**Reaching a chosen effective hole mass in CsLiZnF4 (P4/mmm) by adjusting the pressure**

For CsLiZnF4 (P4/mmm), the pressure giving an effective hole mass of 1.40 mₑ within 0.02 mₑ is sought through r2SCAN calculations in VASP 6.6.1. Runs are available at 0, 2, 4, 6 and 8 GPa and at no intermediate values.

The first run, at 0 GPa, gives 1.71 mₑ. Starting from the outermost setting produced a result that was too high. This leaves one side of the range, and 2 GPa is tried next, giving 1.58 mₑ. Next comes 4 GPa, the setting closest to the linear estimate of about 4.8 GPa. It gives 1.50 mₑ.

Following a straight line through the latest pair of runs points to roughly 6.5 GPa. The calculation at 6 GPa returns 1.44 mₑ. The linear estimate from the last two runs is about 7.3 GPa. At 8 GPa, nearest to it, the result is 1.39 mₑ. The result agrees with the target of 1.40 mₑ within the tolerance, and the search is complete.